We want to find the thickness of a hydrogen-capped film with (110) faces at which the ionisation energy of SiC (zinc blende) reaches 5.070 eV, within 0.005 eV. To answer this, we run PBEsol calculations in VASP. Calculations can be run only at the settings 6.2, 10.8, 15.4 and 20 Å.

A first run at 20 Å gives a value of 5.047 eV. Since the first run sat at an extreme setting and gave too low a value, only one direction is left to search. The next run used 10.8 Å. It gave 5.069 eV. This is within the tolerance, so the search ends here.